The question is which of 12 crystals that contain scandium has a band gap of 1.0 eV, within 0.2 eV. It is answered by calculating the band gap of the candidates one by one, with PBEsol in GPAW 26.7.0.

For each candidate, the formation energy has been calculated before. The values are as follows.

| candidate | structure | formation energy (eV/atom) |
|---|---|---|
| ScSb2S4I | P4/mmm | -0.651 |
| ScInCu2S4 | P222_1 | -0.849 |
| ScHf2Nb | Pmm2 | 0.098 |
| KScHf2O6 | Amm2 | -3.132 |
| Sc2AsPO8 | I-4m2 | -2.617 |
| LaScAlBiO6 | Pm | -2.711 |
| Sc2CuAgS4 | I-4 | -1.148 |
| ScCrC2 | P6_3/mmc | -0.446 |
| ScHg2Se3F | P-6m2 | -1.084 |
| Sc2O3 | C2/m | -3.567 |
| YSc2In2N5 | Immm | -1.090 |
| LaScRuBiO6 | R3 | -2.272 |

Earlier results for crystals that contain scandium show that those with a higher formation energy mostly have a smaller band gap. This is used to guide the choice of the next candidate.

The search is started with KScHf2O6. Its band gap comes out as 3.5 eV. The value is too high. The next candidate is therefore YSc2In2N5, whose formation energy of -1.090 eV/atom is higher, and 1.0 eV is found for it. The crystal that was sought has thus been found.